Task: find the strain along [111] under uniaxial stress that brings the mean nearest-neighbour distance of GaAs (zinc blende) to 2.461 Å. The result may deviate by 0.001 Å. We compute with HSE06 in VASP. The available settings are 0, +1.2, +2.4 and +3.6 %. No others can be used.

First run: at 0 %, the value is 2.458 Å. The value so far is too low. We know that stretching a crystal usually moves its atoms apart. The next setting is therefore +2.4 %. It gives 2.464 Å. A linear estimate puts the target at about +1.2 %. The closest setting we can use is +1.2 %. This yields 2.461 Å. This is close enough. The search is complete after three runs.